We ask at which biaxial strain in the (10-10) plane the in-plane stress of ScB2 (P6/mmm) reaches -8.5 GPa within 0.8 GPa, and answer this with r2SCAN calculations in the unnamed plane-wave code. We compute this quantity only at -1.6, -0.8, +0.8 and +1.6 %.

The first run, at -0.8 %, gives -4.2 GPa. So far the value is too high. The known trend that more stretching needs more tensile stress points toward -1.6 %, and the run there produces -8.7 GPa.

With this value inside the tolerance around the target of -8.5 GPa, the search concludes. By interpolation between the runs, the exact target of -8.5 GPa corresponds to about -1.564 %.